Adjusting share of Ga replaced by Al to reach a target lattice parameter a for GaIn2P3 (Cm)

Which share of Ga replaced by Al gives GaIn2P3 (Cm) a lattice parameter a of 4.057 Å, within 0.001 Å? Each run is a PBEsol calculation in VASP 6.6.1. Only the settings 0, 25, 50, 75 and 100 % are open for runs.

Initial setting 75 % gives 4.054 Å.
This is too low, but one point gives no direction. Trying 25 %, which gives 4.048 Å.
From a linear estimate, the target lies at about 100 %. Running the nearest setting, 100 %: 4.057 Å.
This is within the tolerance, so the search ends.

All runs described above are listed below in the order in which they were made.

| share replaced (%) | a (Å) |
|---|---|
| 75 | 4.054 |
| 25 | 4.048 |
| 100 | 4.057 |